We look for a crystal among 14 crystals of space group Fd-3m whose net spin moment per atom is 1.00 μB, to within 0.07 μB. Each candidate is calculated separately with PBEsol, using Quantum ESPRESSO. For each candidate, the mean nearest-neighbour distance is known from previous calculations, as listed here.

```
candidate,mean nearest-neighbour distance (Å)
CoNi,2.4469
Fe3S4,2.1357
MnO2,1.8960
Rh3O4,2.0432
Co,2.3973
Ru3O4,2.0117
TiCrN2,2.0616
VO2,1.9127
Cd2Re2O7,2.0061
Ni3O4,1.8927
Y2Mn2O7,1.9672
FeNi,2.4836
MnS2,2.3038
Ta2Mn2O7,2.0272
```

To guide the choice, we rely on a trend seen in earlier results for crystals of space group Fd-3m: where the mean nearest-neighbour distance is larger, the net spin moment per atom is mostly larger as well. Run 1: Cd2Re2O7, which gives 0.09 μB. Too low. The next candidate should have a larger mean nearest-neighbour distance, so we take MnS2, whose mean nearest-neighbour distance is 2.3038 Å. Result: 0.94 μB. That meets the target of 1.00 μB, so the search stops with this crystal.